Finding a crystal with a given effective hole mass among crystals that contain tin

In this example we search among 9 crystals that contain tin. The goal is an effective hole mass of 1.23 mₑ, within 0.03 mₑ. We run optB88-vdW calculations in CP2K, one candidate after another.

The next table shows one known value per candidate. It is the band gap, taken from earlier calculations.

```json
[
  {"candidate": "SrLi2SnS4", "structure": "I-42m", "band gap (eV)": 2.36},
  {"candidate": "Tl2SnPbI6", "structure": "P4/m", "band gap (eV)": 1.19},
  {"candidate": "Sn2PF", "structure": "Pmn2_1", "band gap (eV)": 0.71},
  {"candidate": "Hf2SnS6", "structure": "C2/m", "band gap (eV)": 0.53},
  {"candidate": "GeSn3Se3S5", "structure": "Pm", "band gap (eV)": 0.36},
  {"candidate": "CaSnO2", "structure": "P4mm", "band gap (eV)": 1.51},
  {"candidate": "SnPSe3", "structure": "C2/m", "band gap (eV)": 0.30},
  {"candidate": "KLiSn4I10", "structure": "I422", "band gap (eV)": 1.50},
  {"candidate": "Si3Sn2C5", "structure": "P3m1", "band gap (eV)": 1.26}
]
```

The band gap is a good guide here. For crystals that contain tin, earlier results show that a larger band gap mostly means a larger effective hole mass. We choose candidates with this in mind.

The first candidate is KLiSn4I10. Its effective hole mass comes out as 1.06 mₑ. The target is higher than this. We move to a crystal with a larger band gap. That is CaSnO2, at 1.51 eV. The result is 1.24 mₑ. This crystal fits. The search is over.